The biaxial strain in the (001) plane at which La2Ti2O7 (Cmc2_1) attains a chosen minimum direct gap

The aim here is to find the biaxial strain in the (001) plane at which La2Ti2O7 (Cmc2_1) has a minimum direct gap of 3.02 eV to within 0.03 eV. We address this with r2SCAN in the unnamed code. Runs are available at 0, +1, +2 and +3 % and at no other settings.

At 0 %, the starting point, the result is 3.42 eV.

Because the first run was already at a limit of the range and came out too high, the remaining choices all fall on one side. +2 % was next in line and produced 3.11 eV.

The linear estimate based on the last two runs is about +2.6 %. Running at +3 %, the nearest setting on offer, gives 2.97 eV.

No available setting meets the tolerance. The target of 3.02 eV lies between the results for the neighbouring settings +2 % and +3 %, but neither is close enough. The nearer of the two is +3 %, at 2.97 eV, and a straight line between the two results reaches the target at about +2.6 %.